The aim is a volume per atom of 6.039 Å³ for BN (wurtzite), within 0.030 Å³. The biaxial strain in the (0001) plane required is searched for with PBEsol in VASP 6.6.1. No settings other than -3, -1.5, 0, +1.5 and +3 % were considered in the runs.

The search is started at 0 %, which gives 5.886 Å³. So far the value is too low. +3 % is tried next, since stretching a crystal usually gives it more volume. It gives 6.222 Å³. The target is estimated at about +1.4 % by a straight line through the last two points. A run at +1.5 %, the nearest available setting, gives 6.053 Å³. This is within the tolerance, and the search is ended.